**Finding the share of N replaced by P that gives ZnCN2 (I-42d) a target formation energy**

The aim of this search is to find the share of N replaced by P at which the formation energy of ZnCN2 (I-42d) reaches 0.2320 eV/atom, within 0.0300 eV/atom. Each run is a PBEsol calculation in VASP. Only the settings 0, 12.5, 50 and 100 % can be computed.

At 12.5 %, the first calculation gives -0.0140 eV/atom.

That is lower than needed. To find out which way to go, a second run is made at 0 %, with the result -0.1180 eV/atom.

The last two results define a straight line that reaches the target at about 42 %. Since the closest setting available is 50 %, the next run uses it and gives 0.2374 eV/atom.

With this result inside the tolerance, the workflow stops, having used three runs in total.